# Choice of biaxial strain in the (001) plane for a target volume per atom in B2SbAs (P-4m2)

I ask at which biaxial strain in the (001) plane the volume per atom of B2SbAs (P-4m2) reaches 15.763 Å³, within 0.030 Å³, and answer it with MACE-MPA-0+D3(BJ) calculations in MACE. I can only run calculations at the following settings: -2, -1, 0, +1 and +2 %.

I start at 0 % and obtain 15.629 Å³. Because stretching a crystal usually gives it more volume, a value that is too low tells me which side to search. I choose +2 % and obtain 15.885 Å³. A straight line through the last two runs reaches the target at about +1.0 %. The nearest setting available is +1 %, which gives 15.758 Å³. With this value inside the tolerance, the search is complete after three runs.